Calculations with PBEsol in VASP were used to establish at which strain along [111] under uniaxial stress the volume per atom of FeNi4CuS8 (F-43m) comes to 14.51 Å³, with a tolerance of 0.01 Å³. Runs can be carried out at -1, 0, +1 and +2 % and at no other settings.

The search was started at +1 %, where a value of 14.55 Å³ was obtained. As the result is too high and stretching a crystal usually gives it more volume, the search was moved accordingly. With 0 %, 14.50 Å³ was obtained. This is within the tolerance of the target, and the search was ended after two runs.